Matching a target substitution energy within aluminium-doped crystals

Which of 8 aluminium-doped crystals has a substitution energy of 3.4 eV, within 0.1 eV? Runs with PBEsol in VASP 6.6.1 test one candidate at a time. For each candidate, earlier calculations provide the change in volume per atom. These values are listed below.

| candidate | crystal structure | defect | change in volume (%) |
|---|---|---|---|
| SiPbC2 | P-4m2 | Al-doped, cell of 32 atoms | -2.5 |
| Ga2In3N5 | Cm | Al-doped, cell of 30 atoms | -2.6 |
| GaCo3SnS2 | R-3m | Al-doped, cell of 28 atoms | -0.1 |
| ReB2 | P6_3/mmc | Al-doped, cell of 24 atoms | 4.2 |
| MgZn2CdS4 | P3m1 | Al-doped, cell of 32 atoms | -0.3 |
| Cs2HgS2 | Pbam | Al-doped, cell of 30 atoms | 0.0 |
| Mg3Zn2O5 | C2/m | Al-doped, cell of 30 atoms | 1.0 |
| LaZnPt2 | P6_3/mmc | Al-doped, cell of 24 atoms | 0.2 |

Earlier data on aluminium-doped crystals: change in volume per atom and substitution energy mostly rise together. So a larger change in volume per atom points to a higher substitution energy. This guides the selection.

First candidate: Al-doped GaCo3SnS2. Its substitution energy comes out at -0.3 eV. This is too low. The next choice is Al-doped ReB2, whose change in volume per atom is larger, at 4.2 %. It gives 3.4 eV. This crystal meets the target. The search is complete.